Adjusting the number of layers to obtain a given minimum direct gap in HfSeS (C2/m)

This section describes how I searched for the number of layers at which the minimum direct gap of HfSeS (C2/m) equals 0.55 eV within 0.01 eV, with calculations at the LDA level in SIESTA 5.4.2. Prior to these calculations, the crystal structures were relaxed with r2SCAN+D3(BJ). Only 1, 2, 3 and 5 layers can be used as settings.

At 1 layer, the first calculation yields 0.70 eV. First run: an extreme setting, and the value is too high. There is nothing further out in that direction, so the search moves the other way. 3 layers gives 0.58 eV. The change was in the right direction but too small. Going further, to 5 layers, gives 0.55 eV. The value is within the tolerance, so the search was complete after three runs.

The following table gives the complete sequence of runs described above.

| layers | minimum direct gap (eV) |
|---|---|
| 1 | 0.70 |
| 3 | 0.58 |
| 5 | 0.55 |